The question is at which shear strain between [001] and [010] the minimum direct gap of KLaTi2O6 (Pmm2) reaches 2.63 eV, within 0.01 eV. Calculations with r2SCAN in Quantum ESPRESSO answer it. The crystal structures had been relaxed beforehand with PBEsol. Each run must use one of the settings 0, +1.8, +3.6 and +5.4 %.

Run one is at +1.8 %. It gives 2.61 eV. The result is too low. A second point is needed to find the direction. At 0 % the value is 2.63 eV. The result matches the target of 2.63 eV within the tolerance. The search stops after two runs.